At which share of Cd replaced by Mg does the Debye temperature of CdS (zinc blende) come to 305.85 K, within 7.00 K? This question is addressed by PET-OMat-S calculations performed with UPET 0.3.1. The search is restricted to the discrete settings 0, 25, 50, 75 and 100 %.

The first calculation, at 100 %, gives 364.77 K. With the extreme setting yielding an excessive value in the first run, the remaining candidates all lie on a single side. The subsequent calculation at 50 % returns 268.52 K. A straight line through the last two runs reaches the target at approximately 69 %. The nearest available setting, 75 %, gives 304.43 K. This value meets the target within the tolerance, and no further calculations are required.

The table below collects every run reported here, in the sequence in which it was performed.

| share replaced (%) | elastic Debye temperature (K) |
|---|---|
| 100 | 364.77 |
| 50 | 268.52 |
| 75 | 304.43 |